**Pressure as a control on the lattice parameter a of Si5GeC4 (R3m)**

The aim here is to find the pressure at which Si5GeC4 (R3m) attains a lattice parameter a of 3.0197 Å, to within 0.0020 Å. The lattice parameter a is computed with PET-OMat-S in UPET. No settings other than 0, 2.5, 5 and 7.5 GPa were considered in the runs.

We begin at 2.5 GPa, where the calculation yields 3.0459 Å. The current value is too high, and the physics offers a clear guide here: pressure usually shortens the lattice parameters. Following this, the search turns to 5 GPa, where the value is 3.0316 Å. From a linear estimate based on the last two runs, the target should lie near 7.1 GPa. A run at the nearest available setting, 7.5 GPa, gives 3.0192 Å. This meets the target of 3.0197 Å within the tolerance, which concludes the search after three runs.